The question here was which of the 12 crystals of space group R32 reaches a band gap of 4.6 eV to within 0.2 eV. I used PBE in VASP 6.6.1 and calculated the candidates one after the other. The atomic positions and cell shapes come from a relaxation that I had done before with PBEsol.

I started from the known mean atomic mass of the candidates, listed below.

```
candidate,mean atomic mass (u)
Al3GaO6,24.7
Au10SbAs,180.5
ScBiO3,60.4
Cr3Mo3Ge2,73.6
CaCeFe2O6,38.8
ScAlO3,24.0
RbLiTa2O6,55.0
LaYAl2O6,37.8
Cr3Mo3Pb2,107.3
LaLuIn2O6,64.0
GaFeO3,34.7
ScInO3,41.6
```

Among crystals of space group R32, a higher mean atomic mass mostly goes with a smaller band gap, according to earlier results. This helped me decide which candidate to try.

My first calculation was for LaLuIn2O6, with a result of 2.8 eV. To bring the result up, I went to ScAlO3, which has a lower mean atomic mass (24.0 u). Its result was 4.5 eV. So this is the crystal I was searching for, and I stopped at this point.